At which thickness of a film with (110) faces does the mean nearest-neighbour distance of Li2GaAu (F-43m) come to 2.562 Å, within 0.002 Å? This question is addressed by r2SCAN calculations performed with the unnamed code. The settings considered here are limited to 4.4, 6.5, 8.7 and 10.9 Å.

The search begins at 8.7 Å, where the value is 2.596 Å. This exceeds the target, and a single run does not indicate the direction of change, so a second run is performed at 10.9 Å, giving 2.604 Å. The last step moved in the wrong direction, so the next run is at 4.4 Å, on the other side. It gives 2.561 Å. This value meets the target within the tolerance, and no further calculations are required.